The minimum direct gap of Cs2CaSnBr6 (P4/mmm) as a function of pressure

This section reports on a search for the pressure at which Cs2CaSnBr6 (P4/mmm) attains a minimum direct gap of 0.97 eV, with a tolerance of 0.02 eV. All runs use rev-vdW-DF2 in CP2K 2026.2. The available settings are limited to 0, 0.5, 1 and 2 GPa, and calculations at intermediate values are not possible.

The initial run was made at 0 GPa and produced 1.28 eV. The first run used the setting at one end of the range, and its value came out too high. That leaves only the settings on one side, so 1 GPa is tried next. It gives 1.13 eV. A linear estimate from the last two results places the target at about 2.07 GPa. The run was made at 2 GPa, the closest setting available, and yielded 0.98 eV. This value agrees with the target of 0.97 eV within the tolerance, and the search ends here.